Adjustment of biaxial strain in the (010) plane to reach a chosen volume per atom for BN (Fmm2)

Calculations with rev-vdW-DF2 in Quantum ESPRESSO 7.5 serve to establish the biaxial strain in the (010) plane at which BN (Fmm2) attains a volume per atom of 8.6 Å³, within 0.1 Å³. The available runs are restricted to the settings -3.6, -2.4, -1.2 and 0 %.

At -3.6 %, the first run yields 8.3 Å³. It is known that stretching a crystal usually gives it more volume. With the present value too low, the appropriate next setting is -2.4 %, and it gives 8.6 Å³. The value is within the tolerance of the target, so the search stops here, after two runs in total.